Search among crystals of space group I-4m2 for a crystal with a set basal-plane lattice thermal conductivity at 300 K

Among 13 crystals of space group I-4m2, a crystal with a basal-plane lattice thermal conductivity at 300 K of 14.1 W/(m K), within 0.9 W/(m K), is sought. Candidates are calculated one after the other with PBEsol in VASP.

The Debye temperature of each candidate, as known from earlier calculations, is listed in the following table.

| candidate | elastic Debye temperature (K) |
|---|---|
| In2CuAsS2 | 257.38 |
| Ga2InSb2As | 239.84 |
| In3SbP2 | 245.55 |
| ZnCd2Se3 | 205.38 |
| Mg2Zn2CdSe5 | 233.75 |
| MgZn2Te3 | 206.42 |
| ZnCd2Te3 | 177.96 |
| ZrHfSi2O8 | 643.19 |
| NbAlO4 | 576.04 |
| AlGa2As2P | 376.80 |
| MgZn2SeS2 | 312.39 |
| Mg2CdS3 | 283.22 |
| Al2InSbP2 | 338.22 |

For crystals of space group I-4m2, it is known from earlier results that a higher Debye temperature mostly goes with a higher basal-plane lattice thermal conductivity at 300 K. Candidates are chosen with this in mind. A first calculation was made for ZnCd2Se3, giving 6.1 W/(m K). The value is too low. The search moves to a higher Debye temperature. For MgZn2SeS2, with 312.39 K, the result is 13.6 W/(m K). The target of 14.1 W/(m K) is met by this crystal, so the search is ended here.